### Crystals of space group R3m screened for minimum direct gap

We look for a minimum direct gap of 0.604 eV, within 0.100 eV, among 11 crystals of space group R3m. Each candidate gets its own LDA calculation in SIESTA. The table lists the mean atomic mass of each candidate, which is already known:

```
candidate  mean atomic mass (u)
Ti2BrN2Cl                 39.85
ScZnGaO4                  34.87
Mg4Se3S                   45.77
In5AsP4                   77.29
Zr2BrN2Cl                 54.30
MgSnSeS                   63.51
GeTe                     100.11
Hf2BrN2Cl                 83.39
MgS                       28.18
BN                        12.41
ZnInPS                    60.81
```

Earlier work on crystals of space group R3m links mean atomic mass to minimum direct gap. A higher mean atomic mass mostly comes with a smaller minimum direct gap. The choice of candidates follows this.

The first candidate is ScZnGaO4. Its minimum direct gap comes out at 2.620 eV. This is too high. The next candidate should have a higher mean atomic mass. In5AsP4, at 77.29 u, gives 0.392 eV. A linear estimate from the last two results points to a mean atomic mass of about 73.25 u. The closest candidate left is MgSnSeS, with 63.51 u. Its result is 0.663 eV. Its result lies within the tolerance of the target value, 0.604 eV. This crystal is the one sought.